We wish to determine the pressure that brings the lattice parameter c of TaNb4N5 (C2/m) to 7.7330 Å, to within 0.0090 Å. The calculations are made in VASP 6.6.1 with r2SCAN. The available settings are limited to 0, 5, 10 and 15 GPa, and the answer must be sought among these.

The first run, at 0 GPa, gives 7.7625 Å. Our result is too high, and we use what is known to decide the next step. As pressure usually shortens the lattice parameters, the appropriate setting is 5 GPa. With it we obtain 7.7169 Å. The search ends without a setting that meets the tolerance. The target of 7.7330 Å lies between the results for 0 GPa and 5 GPa, which are neighbouring settings, but neither result is close enough. The closer of the two is 5 GPa, with 7.7169 Å. A straight line between the two results reaches the target at about 3.2 GPa.